### Hunting through crystals that contain tin for a target maximum zone-centre phonon frequency without LO shift

Using rVV10 in the unnamed plane-wave code, I searched 12 crystals that contain tin for a maximum zone-centre phonon frequency without LO shift of 498.8 cm⁻¹, within 10.0 cm⁻¹, one calculation at a time. I started from earlier calculations, which provide the mean nearest-neighbour distance of every candidate, as listed below.

| candidate | structure | mean nearest-neighbour distance (Å) |
|---|---|---|
| MoSnS4 | P-6m2 | 2.5404 |
| Sn2AsBr | Amm2 | 2.8752 |
| CaSnO2 | P4mm | 2.2380 |
| SnF4 | C2/c | 2.0803 |
| HfSnS4 | P2/m | 2.5833 |
| SnBiSbS4 | R3m | 2.8174 |
| SnPbTeSe | R3m | 3.1298 |
| Ca2TiSnO6 | P4mm | 2.0282 |
| SnSe | Cmcm | 2.7661 |
| Sn3Se3S | P2_1/m | 2.7258 |
| ZrSnSe4 | P-3m1 | 2.7498 |
| Ge3Sn5O8 | P4mm | 2.1885 |

Earlier results for crystals that contain tin show that those with a larger mean nearest-neighbour distance mostly have a lower maximum zone-centre phonon frequency without LO shift, and I used this to guide my choice. I began with SnSe and got 155.0 cm⁻¹. Since the value is too low, I chose Ge3Sn5O8, with a mean nearest-neighbour distance of 2.1885 Å, which is smaller. The result is 505.1 cm⁻¹. That meets the target of 498.8 cm⁻¹, so this crystal is the one.